Here's the question: at which biaxial strain in the (111) plane does the band gap of ZnTe (zinc blende) reach 1.68 eV, to within 0.02 eV? We answer it with G0W0@PBE calculations in VASP. These calculations start from structures relaxed earlier with another method, namely PBE. Here the choice is fixed in advance: a run is possible at -1, 0, +1 and +2 % and at no other setting.

We start at 0 % and get 1.95 eV. The result is too high. To find out which way to go, we need a second point, taken at +1 %, and it comes out at 1.81 eV.

A linear estimate from the last two runs points to about +1.9 %. Taking the nearest available setting, +2 %, we get 1.67 eV. That is within the tolerance, so we stop.